**Selecting crystals that contain iron by elastic constant C12**

Target: an elastic constant C12 of 190 GPa (within 4 GPa) among 13 crystals that contain iron. Candidates are calculated one at a time with PBE using Quantum ESPRESSO.

The table lists the mean nearest-neighbour distance of every candidate, taken from earlier calculations.

```
candidate,mean nearest-neighbour distance (Å)
MnFePd6 (Fm-3m),2.762
FeIr3 (Cu3Au type),2.706
FePt3 (Cu3Au type),2.766
FePd3 (Cu3Au type),2.752
TaFeSb (half-Heusler),2.578
FePd (CsCl type),2.642
FeCo (CsCl type),2.464
FeMo (CsCl type),2.607
NbFeSb (half-Heusler),2.581
Rb2LiFeF6 (P-3m1),2.189
FeRh (CsCl type),2.605
Fe3PdN (Pm-3m),2.088
FeNi3 (Cu3Au type),2.508
```

Among crystals that contain iron, a larger mean nearest-neighbour distance has mostly gone with a higher elastic constant C12 in earlier results. The choice of the next candidate relies on this, within crystals that contain iron only.

A first calculation for NbFeSb yields 92 GPa.

The next candidate, MnFePd6, has a larger mean nearest-neighbour distance of 2.762 Å and gives 138 GPa.

This is too low, so a crystal with a larger mean nearest-neighbour distance is next: FePt3, with 2.766 Å. It gives 190 GPa.

The search stops here, since this crystal meets the target. Total: three runs.